At what pressure does the lattice parameter c of Os (hcp) reach 4.271 Å, within 0.001 Å? We answer this with LDA calculations in Quantum ESPRESSO 7.5. Runs are limited to 0, 2.5, 5 and 7.5 GPa, and no intermediate settings are available.

We begin at 2.5 GPa, which gives 4.278 Å.

So far the value is too high. It is known that pressure usually shortens the lattice parameters. The search therefore moves to 7.5 GPa, which gives 4.264 Å.

The last two results define a straight line that meets the target at about 5.0 GPa. At 5 GPa, the nearest setting available, the value is 4.271 Å.

The deviation from the target is now within the tolerance. In all, three runs were made.

The following table collects all of these runs in the sequence in which they were performed.

```
pressure (GPa)  c (Å)
2.5             4.278
7.5             4.264
5               4.271
```